### Tuning the lattice parameter a of InTe (rock salt) by pressure

Runs with LDA in GPAW are used to find the pressure at which InTe (rock salt) reaches a lattice parameter a of 6.0197 Å. A deviation of up to 0.0090 Å is accepted. Runs are possible only at 0, 1.5, 3 and 6 GPa.

The search begins with a run at 6 GPa, which gives 5.9026 Å. The value so far is too low. We know that pressure usually shortens the lattice parameters. This points to 1.5 GPa as the next setting. It gives 6.0260 Å. The run at 1.5 GPa gives 6.0260 Å, which meets the target of 6.0197 Å. The search took two runs. An interpolation between the runs puts exactly 6.0197 Å at roughly 1.73 GPa.